Which of 8 crystals that contain hafnium has a formation energy of -1.131 eV/atom, within 0.070 eV/atom? The formation energy is calculated with PBE in VASP, one candidate at a time. The mean atomic mass is already known for every candidate:

| candidate | mean atomic mass (u) |
|---|---|
| ZrHfSi2O8 (P422) | 37.82 |
| HfSnPbC (P3m1) | 129.10 |
| Hf4Ti3C3N4 (I4mm) | 67.83 |
| HfNiP (Pnma) | 89.39 |
| HfMoO5 (Pm) | 50.63 |
| HfNbGe2O8 (I-4) | 45.39 |
| HfTiPb2Se6 (Pmm2) | 111.46 |
| Hf2Te2SeS (C2/m) | 120.54 |

In earlier results for crystals that contain hafnium, those with a higher mean atomic mass mostly have a higher formation energy. The choice of candidate follows this trend.

The first candidate is Hf4Ti3C3N4, with a formation energy of -1.395 eV/atom. A higher mean atomic mass should raise the result, so HfNiP (89.39 u) follows and gives -1.070 eV/atom. This is the crystal the search was looking for.